### Tuning the density of CaF2 (fluorite) by share of F replaced by H

To find the share of F replaced by H that brings the density of CaF2 (fluorite) to 2.693 g/cm³ (within 0.070 g/cm³), a series of PBEsol calculations was run in VASP. Only the following settings can be checked: 0, 37.5, 50, 87.5 and 100 %.

Run 1 was made at 100 % and gave 1.810 g/cm³. Run one was made at the end of the range and returned too low a value. That leaves settings on one side only. 87.5 % comes next and gives 1.991 g/cm³. On a linear estimate the target lies at about 39 %. Running at the nearest available setting, 37.5 %, yields 2.714 g/cm³. This lies within tolerance of the target of 2.693 g/cm³, and the search ends after three runs.